# Pressure as a means of setting the density of states at the Fermi level of Mn2AsBr (P3m1)

The question taken up next concerns Mn2AsBr (P3m1): which pressure gives it a density of states at the Fermi level of 0.659 states/eV per atom, to within 0.010 states/eV per atom? It is settled by calculations with rVV10 in VASP. Calculations are available at 0, 1, 2, 3 and 4 GPa and at no other settings.

A first calculation is made at 0 GPa and returns 0.413 states/eV per atom.

Too low a value from the first run, made at the end of the available range, leaves only one direction open. The next run therefore uses 2 GPa and gives 0.527 states/eV per atom.

A linear estimate from the last two results puts the target near 4.3 GPa. The closest setting that can be used is 4 GPa, where the result is 0.665 states/eV per atom.

This lies within the tolerance of the target, and the search ends after three runs.

All runs described above are collected in the following table, in the order in which they were carried out.

| pressure (GPa) | DOS at the Fermi level (states/eV per atom) |
|---|---|
| 0 | 0.413 |
| 2 | 0.527 |
| 4 | 0.665 |